**Selecting by volume per atom among crystals that contain indium**

I sought, among 10 crystals that contain indium, a crystal with a volume per atom of 34.49 Å³ within 0.90 Å³. The volume per atom was computed with r2SCAN+rVV10 in VASP 6.6.1, one candidate at a time. The table below gives the mean atomic mass of every candidate, which was known before the search began.

```
candidate              mean atomic mass (u)
GaInTe2 (P6_3mc)                     109.94
In2O3 (R-3c)                          55.53
GaInSe3 (R3m)                         84.29
InSb (wurtzite)                      118.29
YSc2InN4 (I4/mmm)                     43.71
AlInO3 (Imma)                         37.96
InNiSn (half-Heusler)                 97.41
GaIn4As3P2 (Imm2)                     81.57
GaInSb2 (P3m1)                       107.02
InTe (P-6m2)                         121.21
```

For crystals that contain indium, previous results indicate that the volume per atom is mostly larger when the mean atomic mass is higher. This tells me which candidate to take next.

For InNiSn, the first candidate, I obtain 19.35 Å³.

This is too low, so I turned to a crystal with a higher mean atomic mass: InSb, whose mean atomic mass is 118.29 u. It gives 34.77 Å³.

The search is over: this is the crystal that meets the target of 34.49 Å³.